The question: at which pressure does the maximum atomic spin moment of CrGaFeCu (P4mm) reach 3.126 μB, within 0.020 μB? We answer it with PBE calculations in VASP 6.6.1. The available settings are 0, 4, 8, 12 and 16 GPa. No other values can be run.

The search begins at 8 GPa, where the value is 2.932 μB. This is too low. One run does not show which way to go. So a second run is made at 4 GPa. It gives 3.029 μB. The last two runs define a straight line. It meets the target at roughly 0.0 GPa. At 0 GPa, the nearest setting, we get 3.130 μB. This meets the target of 3.126 μB. The search took three runs.